Tuning the density of NiPdSi (P-62m) by biaxial strain in the (11-20) plane

At what biaxial strain in the (11-20) plane would the density of NiPdSi (P-62m) reach 8.331 g/cm³, within 0.010 g/cm³? Calculations with PET-OMat-S in UPET 0.3.1 were used to find out. Only a fixed set of settings was available for the simulations: -1, 0, +1 and +2 %.

The initial run was made at 0 % and gave 8.400 g/cm³. With the current value too high, the search drew on a basic fact: stretching a crystal usually lowers its density. Following it, the next run was made at +2 % and gave 8.257 g/cm³. Drawing a straight line through the two latest results suggested about +1.0 %. The nearest setting, +1 %, gave 8.326 g/cm³. That settled it. The result lay within the tolerance, and three runs had been enough.